We're looking among 13 films that contain cadmium for one with an ionisation energy of 5.667 eV, give or take 0.050 eV. Each candidate is calculated with PBEsol in GPAW, one after the other.

Each candidate's mean nearest-neighbour distance is already known from earlier calculations, and the table shows them.

```
candidate         crystal structure                     film  mean nearest-neighbour distance (Å)
BeCd4Te3Se2(010)                 Cm                    4.3 Å                               2.4823
Cd3Te2Se(110)                     –  14 Å, Se at the surface                               2.6991
CdSnAsP(11-20)                  R3m                    4.2 Å                               2.5040
Cd2HgTe2S(010)                 Imm2                    6.7 Å                               2.6382
ZnCdHgTe3(010)                 Imm2                    9.0 Å                               2.6829
MgZn2CdS4(11-20)               P3m1                    3.9 Å                               2.2840
CdSnTe2(11-20)                 R-3m                    4.4 Å                               2.8099
CaCd2Sb2(10-11)               P-3m1                   14.2 Å                               2.8814
Cd5HgTe3Se3(010)                 Cm                   20.0 Å                               2.6566
Cd2TeSe(100)                 P4/nmm                    4.2 Å                               2.6628
ZnCdTeSe(11-20)                 R3m                    8.6 Å                               2.4999
CdS(110)                zinc blende                   10.4 Å                               2.4769
ZnCdO2(11-20)                   R3m                    6.7 Å                               1.9529
```

The choice is guided by earlier results for films that contain cadmium, in which a larger mean nearest-neighbour distance mostly came with a lower ionisation energy.

Let's begin with Cd2HgTe2S(010). Its ionisation energy is 5.154 eV. We're under the target, so the next candidate should have a smaller mean nearest-neighbour distance. CdS(110) has 2.4769 Å, and it comes out at 5.939 eV. Using a straight line through the two latest results, we'd want a mean nearest-neighbour distance of about 2.5328 Å. Among those left, CdSnAsP(11-20) is nearest at 2.5040 Å, and its result is 5.348 eV. The result is below the target, so we pick a crystal with a smaller mean nearest-neighbour distance, namely BeCd4Te3Se2(010) at 2.4823 Å, and get 5.598 eV. So where does that leave us? Going by the results so far and the rule we used to steer the search, the crystal we want should have a mean nearest-neighbour distance somewhere between 2.4769 Å and 2.4823 Å. None of the candidates we haven't tried yet falls in that window. The closest we got was BeCd4Te3Se2(010), at 5.598 eV, so after four runs this is where the search ends without a match.